At what shear strain between [1-100] and [11-20] would the mean nearest-neighbour distance of SiSn (R3m) reach 2.5374 Å, within 0.0006 Å? Calculations with PET-OMat-S in UPET 0.3.1 were used to find out. Only a fixed set of settings was available for the simulations: 0, +1.8, +3.6 and +5.4 %.

The search began at 0 %, which gave 2.5449 Å. An extreme setting opened the search and produced a value above the target. The next step therefore went the only way left, to +3.6 %, where the result was 2.5389 Å. Since the last step had not gone far enough, a run at +5.4 % followed. It gave 2.5360 Å. Although 2.5374 Å fell between the values for +3.6 % and +5.4 %, neither was within the tolerance, and no setting lay between them. +5.4 % was the closer, giving 2.5360 Å. A straight-line estimate between the pair placed the target at about +4.5 %.